A target electron affinity sought across films with (11-20) faces that contain arsenic

This entry documents a search among 9 films with (11-20) faces that contain arsenic for an electron affinity of 3.704 eV (tolerance 0.040 eV), evaluating candidates individually with HSEsol in VASP. All calculations start from structures previously relaxed with PBEsol.

The band gap of each candidate is known from earlier calculations and is listed below.

```
candidate           crystal structure                     film  band gap (eV)
AlGa2SbAs2(11-20)                P3m1                    8.3 Å           1.42
AlIn2AsP2(11-20)                 P3m1                    8.2 Å           1.85
Al4SbAs2P(11-20)                  R3m                   10.2 Å           0.98
Al2InAsP2(11-20)                 P3m1                    4.0 Å           2.66
GaAlAs2(11-20)                   P3m1                   10.0 Å           1.94
Ga2In2AsPN2(11-20)                  –    7 Å, P at the surface           0.38
GaIn2As3(11-20)                  P3m1                    8.4 Å           1.60
AlGaInAs3(11-20)                 P3m1                    4.1 Å           2.31
In4AsP3(11-20)                      –  10 Å, As at the surface           1.51
```

The search draws on a tendency seen in earlier results for films with (11-20) faces that contain arsenic, where those with a larger band gap mostly have a smaller electron affinity. Calculated first, AlGa2SbAs2(11-20) has an electron affinity of 3.962 eV. To bring the result down, a crystal with a larger band gap is chosen, namely AlIn2AsP2(11-20) at 1.85 eV, and it yields 3.881 eV. As the result exceeds the target, the next candidate should have a larger band gap. AlGaInAs3(11-20), with 2.31 eV, yields 3.473 eV. On a straight line through the last two points, the target corresponds to a band gap of approximately 2.05 eV. The nearest remaining crystal, GaAlAs2(11-20) (1.94 eV), gives 3.812 eV. The search closes here without a result. According to the results collected and the rule used to guide the search, a crystal meeting the aim would have a band gap from 1.94 eV to 2.31 eV, and no untried candidate lies in this range. The closest approach, 3.812 eV, belongs to GaAlAs2(11-20).